### Searching over the share of Si replaced by Ge for a target effective hole mass in Si2As2O (Cmc2_1)

For Si2As2O (Cmc2_1), which share of Si replaced by Ge gives an effective hole mass of 0.51 mₑ, to within 0.01 mₑ? Calculations with mBJ, run in VASP 6.6.1, will tell us. Before these calculations, all structures were relaxed using PBEsol. The set of available settings is limited to 25, 50, 75 and 100 %.

The first run, at 75 %, gives 0.55 mₑ. Since the value is too high and one run cannot indicate the direction, we try 50 % next. This gives 0.60 mₑ. A straight line through the last two runs reaches the target at about 95 %. The nearest available setting is 100 %, which gives 0.51 mₑ. This is within the tolerance, so the search stops here.

For reference, all of the runs are collected in the following table in the order they were made.

```
share replaced (%)  hole mass (mₑ)
75                            0.55
50                            0.60
100                           0.51
```